To establish the pressure that gives ReWTe4 (P-6m2) a mean nearest-neighbour distance of 2.7095 Å (tolerance 0.0010 Å), a series of rev-vdW-DF2 calculations was performed with Quantum ESPRESSO. Runs are available at 0, 1.5, 3 and 6 GPa and at no other settings.

The search started at 0 GPa, where the value obtained was 2.7165 Å.

The value obtained so far was too high. Since pressure usually brings the atoms closer together, the next run used 1.5 GPa, which gave 2.7091 Å.

With this value inside the tolerance, the search was concluded.

An interpolation between the runs indicates that 2.7095 Å itself would be obtained at roughly 1.42 GPa.